Search over biaxial strain in the (0001) plane for a set maximum zone-centre phonon frequency without LO shift of Al3SbAs2 (P3m1)

The maximum zone-centre phonon frequency without LO shift of Al3SbAs2 (P3m1) should come to 370.40 cm⁻¹ (tolerance 0.50 cm⁻¹). The biaxial strain in the (0001) plane is varied, and each setting is calculated with PBEsol in VASP. Calculations are limited to -1, -0.5, 0, +0.5 and +1 %.

At 0 % the result is 372.59 cm⁻¹. The value is above the target. To learn the direction, -1 % is tried next and gives 377.61 cm⁻¹. On a linear estimate the target lies at about +0.44 %. The closest setting that can be run is +0.5 %: 370.23 cm⁻¹. This meets the target of 370.40 cm⁻¹. Search ends.